We calculate the work function of 12 films with (100) faces that contain silicon with PBEsol in the unnamed code, one candidate at a time, until one comes within 0.04 eV of 4.69 eV.

The table below lists the mean nearest-neighbour distance of each candidate, taken from earlier calculations.

| candidate | crystal structure | film | mean nearest-neighbour distance (Å) |
|---|---|---|---|
| CaCo2Si2(100) | I4/mmm | 5.8 Å | 2.3684 |
| HfNi2Si2(100) | I4/mmm | 7.4 Å | 2.3344 |
| ThOs2Si2(100) | I4/mmm | 6.3 Å | 2.5177 |
| ZrTiSi2(100) | Pmn2_1 | 9.2 Å | 2.4943 |
| NiSi(100) | Pmmn | 13.3 Å | 2.3039 |
| Pt2SiGe(100) | Pmn2_1 | 7.3 Å | 2.4010 |
| LaRhSi3(100) | I4mm | 12.7 Å | 2.5045 |
| CeCu2SiGe(100) | I4mm | 4.1 Å | 2.4660 |
| VNi4Si2Ge(100) | – | 9 Å, V at the surface | 2.3175 |
| NbSiAs(100) | P4/nmm | 5.2 Å | 2.5670 |
| TiIrSi2(100) | Pmn2_1 | 7.8 Å | 2.4283 |
| CoNiIrSi6(100) | Imm2 | 7.6 Å | 2.3159 |

The search draws on a trend seen in earlier results for films with (100) faces that contain silicon: a larger mean nearest-neighbour distance mostly comes with a smaller work function.

We start with Pt2SiGe(100), which gives 4.87 eV. We need to come down, so we try TiIrSi2(100), whose mean nearest-neighbour distance of 2.4283 Å is larger. The calculation gives 4.76 eV. The last two results, joined by a straight line, point to a mean nearest-neighbour distance near 2.4457 Å. Running CeCu2SiGe(100), whose mean nearest-neighbour distance of 2.4660 Å is the nearest among those left, gives 3.98 eV. The search ends here without a match. Based on the results so far and the rule that guided the search, the wanted crystal should have a mean nearest-neighbour distance between 2.4283 Å and 2.4660 Å, but none of the untried candidates falls in that range. The closest result came from TiIrSi2(100), at 4.76 eV.